Which of 15 films with (11-20) faces has an ionisation energy of 5.36 eV, within a tolerance of 0.10 eV? To answer this, the ionisation energy is computed for each candidate in turn with PBE in Quantum ESPRESSO 7.5.

Previous calculations have established the band gap of each candidate, and these values are summarized in the table.

```
candidate,crystal structure,film,band gap (eV)
Sn4PbTe2S3(11-20),R3m,8.6 Å,0.96
MgZnTe2(11-20),P3m1,11.2 Å,2.01
HgCdTe2(11-20),P3m1,7.0 Å,1.34
ScGaO3(11-20),R3c,7.8 Å,2.72
In2B2SbP3(11-20),–,"7 Å, Sb at the surface",0.36
YScAlN3(11-20),P3m1,9.6 Å,1.08
Al4GaSbAs4(11-20),R3m,8.3 Å,0.98
ScInO3(11-20),R3c,8.2 Å,2.00
MgAl2N2(11-20),R-3m,4.5 Å,0.29
ZnSnAsP(11-20),R3m,8.3 Å,0.38
SnPbSeS(11-20),R3m,6.4 Å,0.47
AlGaAsN(11-20),R3m,5.3 Å,0.57
Cs2PtI3Cl3(11-20),R3m,4.0 Å,1.63
Na3Ag2Cl5(11-20),R-3m,4.0 Å,3.04
MgCdS2(11-20),P3m1,6.2 Å,2.52
```

Earlier results for films with (11-20) faces show that those with a larger band gap mostly have a higher ionisation energy, and this tendency guides the choice of candidates.

The first candidate is MgCdS2(11-20), and its ionisation energy comes out at 6.21 eV. As the result is too high, Cs2PtI3Cl3(11-20) is chosen next, its band gap of 1.63 eV being smaller. It produces 5.93 eV. The value lies above the target. The next candidate is therefore YScAlN3(11-20), with a smaller band gap of 1.08 eV, and its calculation yields 3.19 eV. The last two results, taken along a straight line, suggest a band gap near 1.52 eV. Among those not yet calculated, HgCdTe2(11-20) comes closest at 1.34 eV. Its result is 5.32 eV. Accordingly, this is the crystal sought, and no further candidates need to be examined.